The task is to find the share of W replaced by Hf at which W3MoN4 (Pmn2_1) has a volume per atom of 11.2 Å³, to within 0.1 Å³. Calculations with PET-OMat-S, performed in UPET, provide the answer. Calculations can be carried out only at the following settings: 0, 33.3, 50, 83.3 and 100 %.

A first calculation is made at 50 %. The result is 10.8 Å³. The value is below the target, and one run alone does not indicate the direction of change. A second run at 100 % gives 11.4 Å³. The last two runs suggest, by a linear estimate, a setting of about 83 %. The closest one available is 83.3 %, and it yields 11.2 Å³. This result lies within the tolerance of the target, and the search ends here.